Among 13 crystals that contain ruthenium, we look for one that reaches a Debye temperature of 255.62 K, within 8.00 K, calculating each candidate with SevenNet-0 in SevenNet 0.13.0. Earlier calculations give the mean nearest-neighbour distance of each candidate, as the following table lists.

<table>
<tr><th>candidate</th><th>structure</th><th>mean nearest-neighbour distance (Å)</th></tr>
<tr><td>HfRuPb2O6</td><td>C2/m</td><td>2.14</td></tr>
<tr><td>Al5Co3Ru2</td><td>P-6m2</td><td>2.59</td></tr>
<tr><td>TiRu2GeO8</td><td>Immm</td><td>1.94</td></tr>
<tr><td>Al4AgRhRu2</td><td>R-3m</td><td>2.56</td></tr>
<tr><td>Ni2PtRu3</td><td>Pmma</td><td>2.57</td></tr>
<tr><td>Ba2RuSnO6</td><td>P4/mmm</td><td>2.22</td></tr>
<tr><td>NiRu2</td><td>P-3m1</td><td>2.61</td></tr>
<tr><td>Sr3ZrRuO7</td><td>I4mm</td><td>2.17</td></tr>
<tr><td>BaSrRu2O6</td><td>Fm-3m</td><td>2.18</td></tr>
<tr><td>NiPtRu2</td><td>P3m1</td><td>2.59</td></tr>
<tr><td>Ta5RuW4</td><td>P4/mmm</td><td>2.79</td></tr>
<tr><td>SrRu2PbO6</td><td>P4/mmm</td><td>2.16</td></tr>
<tr><td>TaRuO4</td><td>Pmn2_1</td><td>1.94</td></tr>
</table>

The choice follows a trend from earlier results for crystals that contain ruthenium: those with a larger mean nearest-neighbour distance mostly have a lower Debye temperature.

1. Starting with Sr3ZrRuO7, we find a Debye temperature of 450.19 K.
2. Too high, so we pick a crystal with a larger mean nearest-neighbour distance, namely Ta5RuW4 at 2.79 Å. It yields 205.17 K.
3. From a straight line through the last two results, the target corresponds to a mean nearest-neighbour distance of about 2.66 Å. Of the crystals left, NiRu2 (2.61 Å) fits best and returns 256.82 K.

This value meets the target of 255.62 K, so the search has found its crystal.